The aim is the biaxial strain in the (001) plane giving Mg3CdO4 (Pm-3m) a birefringence of -0.0150, within 0.0020, found by PBEsol calculations in VASP 6.6.1. The computed data cover only the settings -2, -1, 0, +1 and +2 %.

The search starts at 0 %, with 0.0000.

To learn which way lowers the value, which is too high, a second run at -1 % follows, with 0.0083.

A linear estimate places the target at about +1.8 %. The run at the nearest setting, +2 %, yields -0.0160.

This is within the tolerance of the target, and the search ends.